Finding the strain along [0001] under uniaxial stress that gives W4Se5S3 (P3m1) a chosen band gap

We want the strain along [0001] under uniaxial stress that brings the band gap of W4Se5S3 (P3m1) to 0.88 eV, to within 0.01 eV. Calculations with r2SCAN+D3(BJ) in GPAW are used to find it. In this workflow the setting can take the values 0, +0.75, +1.5 and +2.25 % and nothing in between.

The first run, at +1.5 %, gives 0.85 eV.

The value is too low. With only one run we cannot tell the direction, so we try +2.25 % next and get 0.88 eV. The result is within the tolerance, which ends the search.